For Sr2ZrTiO6 (P4/mmm), the pressure is sought at which the lattice parameter a comes to 5.678 Å, within 0.003 Å. Each run is a calculation with CHGNet 0.3.0+D3(BJ) in the chgnet package. The set of settings at which calculations were possible is limited to 0, 1.5, 3 and 6 GPa.

Calculated at 0 GPa, the value is 5.711 Å.

At this stage the result is too high. It is known that pressure usually shortens the lattice parameters, and the search therefore moves to 1.5 GPa. This setting gives 5.694 Å.

A linear estimate from the last two runs places the target near 2.9 GPa. The closest setting that can be used is 3 GPa, and there the value is 5.677 Å.

This lies within the tolerance around the target of 5.678 Å, and the search ends after three runs.

A summary of all runs, in the sequence in which they were made, is provided below.

| pressure (GPa) | a (Å) |
|---|---|
| 0 | 5.711 |
| 1.5 | 5.694 |
| 3 | 5.677 |